Finding the wanted net spin moment per atom among films that contain boron

Which of 10 films that contain boron has a net spin moment per atom of 1.455 μB, within 0.030 μB? We calculate the net spin moment per atom for one candidate at a time with PBE in CP2K. Structure relaxation was done separately, with PBEsol, before these runs.

The table below lists the density of states near the Fermi level of each candidate from earlier calculations.

| candidate | crystal structure | film | DOS within 0.2 eV of the Fermi level (states/eV per atom) |
|---|---|---|---|
| Mn5Fe3Ru2B10(100) | – | 7 Å, Ru at the surface | 0.42 |
| MnFe3B4(001) | – | 8 Å, Mn at the surface | 0.56 |
| V2Mn5Fe3B10(100) | – | 7 Å, V at the surface | 0.60 |
| MnFeB2(010) | Pmc2_1 | 12.1 Å | 0.53 |
| Fe3NiB4(001) | – | 8 Å, Ni at the surface | 0.58 |
| MnFe2Ni3B3(010) | – | 8 Å, Mn at the surface | 0.56 |
| FeB(001) | Pnma | 5.9 Å | 0.60 |
| Fe3B10P2(010) | – | 8 Å, P at the surface | 0.32 |
| FeB4(010) | Pnnm | 7.9 Å | 0.32 |
| Fe2B(101) | I4/mcm | 6.4 Å | 0.71 |

The search is guided by earlier results for films that contain boron: where the density of states near the Fermi level is higher, the net spin moment per atom is mostly larger too. The first candidate is MnFe3B4(001). Its net spin moment per atom comes out as 0.975 μB. This is too low, so the next candidate has a higher density of states near the Fermi level: Fe2B(101), with 0.71 states/eV per atom. It gives 1.435 μB. This is the crystal the search was looking for.